This section finds the strain along [001] under uniaxial stress that gives RuO2 (rutile) a c-axis product of resistivity and mean free path of 11.05 ×10⁻¹⁶ Ω m². The tolerance is 0.02 ×10⁻¹⁶ Ω m². PBEsol calculations in Quantum ESPRESSO are used. Only the settings -1, -0.5, 0, +0.5 and +1 % can be used.

First run: +0.5 %, giving 11.09 ×10⁻¹⁶ Ω m². The value is above the target. To find the direction, we run at 0 % and get 11.04 ×10⁻¹⁶ Ω m².

The result meets the target of 11.05 ×10⁻¹⁶ Ω m² within the tolerance. The search ends after two runs. An interpolation between runs puts the exact value of 11.05 ×10⁻¹⁶ Ω m² at about +0.100 %.